The task is to pick out, from 10 germanium-doped crystals that contain silicon, a crystal whose substitution energy is 0.44 eV within 0.08 eV. Each candidate is calculated in turn with PET-OMat-S, using UPET 0.3.1. Earlier calculations give the distance to the site's neighbours for every candidate, as follows:

```
candidate,crystal structure,defect,mean distance to neighbours (Å)
Hf5Si3,P6_3/mcm,"Ge-doped, cell of 48 atoms",2.92
Mg2SiSnN4,I-4,"Ge-doped, cell of 32 atoms",1.89
WSi2,I4/mmm,"Ge-doped, cell of 27 atoms",2.66
TiPt3Si4,Pm,"Ge-doped, cell of 32 atoms",2.68
ZrTi3Si8,Amm2,"Ge-doped, cell of 36 atoms",2.65
Ti3IrSi4,Pm,"Ge-doped, cell of 32 atoms",2.61
ZrSiO4,I4_1/amd,"Ge-doped, cell of 36 atoms",1.75
WMoSi4,Imma,"Ge-doped, cell of 36 atoms",2.66
TiPdSi2,Pmn2_1,"Ge-doped, cell of 32 atoms",2.73
MgSiP2,I-42d,"Ge-doped, cell of 40 atoms",2.36
```

For germanium-doped crystals that contain silicon, earlier results suggest that the distance to the site's neighbours and the substitution energy mostly move in opposite directions: a larger distance to the site's neighbours tends to mean a lower substitution energy. I chose the candidates with this in mind.

1. The first calculation, for Ge-doped Hf5Si3, gave 0.16 eV.
2. Since the result is below the target, I moved to a smaller distance to the site's neighbours and took Ge-doped TiPt3Si4 (2.68 Å), which gave 0.31 eV.
3. A linear estimate from the last two results points to a distance to the site's neighbours of about 2.47 Å. I took Ge-doped MgSiP2, the nearest of those left with 2.36 Å, and got 1.72 eV.
4. From the two latest results, a straight line suggests a distance to the site's neighbours of roughly 2.65 Å. Among the remaining candidates, Ge-doped ZrTi3Si8 is closest with 2.65 Å. Its result was 0.26 eV.
5. The linear estimate from the last two results is a distance to the site's neighbours of about 2.61 Å. The remaining candidate nearest to that is Ge-doped Ti3IrSi4, at 2.61 Å, and it gave 0.48 eV.

That matches the target of 0.44 eV within the tolerance, so this is the crystal I was looking for. It took five runs to find it.